We search 9 films that contain arsenic for an ionisation energy of 4.875 eV, allowing 0.030 eV. One candidate at a time is calculated with r2SCAN+D3(BJ) in VASP. The crystal structures had been relaxed with PBEsol before these calculations.

Table: band gap for each candidate, taken from earlier calculations.

| candidate | crystal structure | film | band gap (eV) |
|---|---|---|---|
| Al6As5P(010) | Cm | 18.0 Å | 1.276 |
| AlGaAsN(11-20) | R3m | 7.1 Å | 0.713 |
| InAs(110) | zinc blende | 12.9 Å | 0.911 |
| AlAs(11-20) | wurtzite | 6.0 Å | 1.249 |
| Al2BAs3(010) | – | 11 Å, As at the surface | 0.797 |
| Ga3SbAs2(100) | I-4m2 | 8.2 Å | 0.921 |
| Al2InAsP2(010) | Imm2 | 12.0 Å | 1.065 |
| Al2InSbAs2(010) | Imm2 | 8.5 Å | 0.787 |
| GaInAs2(010) | Cm | 10.4 Å | 1.069 |

The choice of candidate rests on a trend from earlier results for films that contain arsenic. Those with a larger band gap mostly show a higher ionisation energy.

We start with InAs(110) and obtain 5.103 eV.

Above the target: the next choice is Al2InSbAs2(010), with a smaller band gap of 0.787 eV, giving 4.889 eV.

This crystal is the one sought, and the search ends.